The task is to find, among 16 crystals of space group P-4m2, one with a maximum zone-centre phonon frequency without LO shift of 336.9 cm⁻¹, within 20.0 cm⁻¹. Candidates are calculated one after another with r2SCAN in VASP. For each candidate, the volume per atom is available from earlier calculations:

```
candidate    volume per atom (Å³)
ScGa5N6                    11.929
TaSiGe2                    23.181
GaInAs2                    25.536
GaTlSb2                    32.909
MgCd3O4                    15.192
ScAl2Ga3N6                 11.564
ScNbO4                     10.592
Cd2SeS                     27.179
InBP2                      17.834
SiGe7                      22.394
GaAlN2                     10.910
AlGaBi2                    32.157
In3AgSb2Te2                34.657
Hg2SeS                     27.893
In3CuP2Te2                 27.922
Si2GeC                     15.151
```

We can use a trend from earlier results for crystals of space group P-4m2: those with a larger volume per atom mostly show a lower maximum zone-centre phonon frequency without LO shift.

GaTlSb2 is the first candidate. Its result is 207.6 cm⁻¹. The result is too low. Going to a smaller volume per atom leads us to In3CuP2Te2 (volume per atom 27.922 Å³), with a result of 309.9 cm⁻¹. From a straight line through the two most recent results, the target corresponds to a volume per atom of about 26.606 Å³. The closest remaining crystal is Cd2SeS (27.179 Å³), with a result of 249.8 cm⁻¹. This goes against the rule: Cd2SeS is further from the target, not closer. The volume per atom evidently does not decide everything, and the search goes on. Because the last result is too low, the next choice is TaSiGe2, a crystal with a smaller volume per atom (23.181 Å³). It gives 327.3 cm⁻¹. The result is within the tolerance, so this is the crystal we were looking for.